Tuning the volume per atom of Zr2HfCN2 (I4mm) by share of Zr replaced by Ti

At which share of Zr replaced by Ti does the volume per atom of Zr2HfCN2 (I4mm) come to 10.6 Å³, to within 0.1 Å³? This question is addressed through PBE calculations carried out in VASP. Only the settings 0, 25, 50, 75 and 100 % are open to calculation in the present work.

The initial run was made at 0 % and produced 12.3 Å³. The first run used the setting at one end of the range, and its value came out too high. That leaves only the settings on one side, so 50 % is tried next. It gives 11.5 Å³. The last step went in the right direction but not far enough, so the next run was made further on, at 100 %. It gave 10.6 Å³. The result is within the tolerance, so no further runs are required.